We want the biaxial strain in the (0001) plane at which Si2Ge (P-3m1) has a mean nearest-neighbour distance of 2.363 Å, to within 0.001 Å. The runs use PBEsol in VASP. The available settings are -2, -1, 0, +1 and +2 %. There are no runs at any other setting.

The first run is at -2 % and gives 2.349 Å. We know that stretching a crystal usually moves its atoms apart. With the current value too low, that points to 0 %, and the run there gives 2.363 Å. This lies within the tolerance of the target, and the search is done.